# Screening of bromine-doped crystals by substitution energy

A crystal with a substitution energy of 0.81 eV, to within 0.06 eV, is to be found among 13 bromine-doped crystals. Each candidate is calculated in turn with PBE in the unnamed code. For each candidate, the distance to the site's neighbours had already been calculated. These values are collected in the table below.

```
candidate        crystal structure                                                              defect  mean distance to neighbours (Å)
BaIF                        P4/nmm                                          Br-doped, cell of 24 atoms                            3.998
Bi2Sb2As2Te7Se2                  –                                   Br-doped, sheet, cell of 30 atoms                            3.251
Zr2TeSO2                      P2_1                                          Br-doped, cell of 24 atoms                            2.757
GaSe                             –                                   Br-doped, sheet, cell of 36 atoms                            2.689
Pb4TeSeS2                      R3m                                          Br-doped, cell of 32 atoms                            3.246
Ga2S3                           Cc                                          Br-doped, cell of 30 atoms                            2.503
Zn3CdTe2SeS                     Cm                                          Br-doped, cell of 32 atoms                            2.893
Bi3SbTe3Se3                      –                                   Br-doped, sheet, cell of 20 atoms                            3.092
CaTe                     rock salt                                          Br-doped, cell of 32 atoms                            3.250
Mg4TeSe3                       R3m  Br-doped, −3% biaxial strain in the (0001) plane, cell of 32 atoms                            2.784
LaMo6S8                        R-3                                          Br-doped, cell of 30 atoms                            2.692
ZrGeTe                      P4/nmm                                          Br-doped, cell of 24 atoms                            3.289
Ga4FeAgSe8                      C2                                          Br-doped, cell of 28 atoms                            2.748
```

For bromine-doped crystals, earlier results indicate that the substitution energy mostly falls as the distance to the site's neighbours rises. Candidates were therefore chosen on this basis.

The first candidate is Br-doped Bi3SbTe3Se3, and its substitution energy comes out as 0.00 eV. The last value lies below the target. Moving to a smaller distance to the site's neighbours, Br-doped GaSe (2.689 Å) is calculated, and 1.14 eV is obtained. The straight line through the two latest results indicates a distance to the site's neighbours of about 2.806 Å. Among those left, Br-doped Mg4TeSe3, at 2.784 Å, is nearest. It yields 1.65 eV. For Br-doped Mg4TeSe3, the value moves away from the target, which shows that the distance to the site's neighbours is not the only factor. The search is continued nonetheless. With the result too high, Br-doped Zn3CdTe2SeS is taken next, as its distance to the site's neighbours of 2.893 Å is larger. It gives 0.84 eV. The target of 0.81 eV is matched within the tolerance by this crystal, and the search was closed after four runs.